I want to find the shear strain between [010] and [100] at which CuAg5Sn2 (Pmm2) has a mean nearest-neighbour distance of 2.9122 Å, within 0.0020 Å. For this, I run MACE-MPA-0 calculations in MACE. My calculations are restricted to the settings 0, +2.25, +4.5 and +6.75 %, so I cannot evaluate any value in between.

My first calculation is at +4.5 %, with a result of 2.8945 Å.

The value is too low, but I do not yet know the direction. At +2.25 %, I obtain 2.9120 Å. The result lies within the tolerance. I end the search after two runs.